Which of 8 crystals that contain silver has a Fermi velocity of 2.9 ×10⁵ m/s, within 0.4 ×10⁵ m/s? We calculate the Fermi velocity one candidate at a time with LDA+SOC in FLEUR. The structures come from a prior relaxation with PBEsol. For each candidate, the mean atomic mass is already known:

```
candidate	mean atomic mass (u)
AlCuAg (P3m1)	66.1
ZrAg2 (I4/mmm)	102.3
TaAgRu2 (Heusler)	122.7
ZnAg (CsCl type)	86.6
MgAg (CsCl type)	66.1
ScAg (CsCl type)	76.4
LiAg (CsCl type)	57.4
AgMo (Pmma)	101.9
```

Earlier results on crystals that contain silver guide the search. In that group, crystals whose mean atomic mass is higher mostly have a lower Fermi velocity.

The search begins with LiAg and obtains 10.1 ×10⁵ m/s.

The value lies above the target, so the next candidate has a higher mean atomic mass: AgMo at 101.9 u, giving 3.8 ×10⁵ m/s.

A straight line through the last two results places the target at a mean atomic mass of about 108.3 u. Among the remaining candidates, ZrAg2 comes nearest, with 102.3 u, and gives 2.5 ×10⁵ m/s.

The result satisfies the target 2.9 ×10⁵ m/s, so the search ends here. It takes three runs.